# A worked example: the formation energy of In2O3 (R-3c) as a function of the share of In replaced by Sc

In this example, the question is at which share of In replaced by Sc the formation energy of In2O3 (R-3c) reaches -3.72 eV/atom, within 0.10 eV/atom. To answer it, we run calculations with MACE-MPA-0 in MACE 0.3.16. Keep in mind that runs can only be done at the following settings: 0, 25, 50, 75 and 100 %.

Our first try is at 25 %, and it gives -2.19 eV/atom. This value is above the target, and one point alone does not show the direction to move. A second run at 75 % gives -3.18 eV/atom. The last step went the right way but not far enough, so we go further, to 100 %. This gives -3.67 eV/atom. Since this lies within the tolerance, no further runs are needed.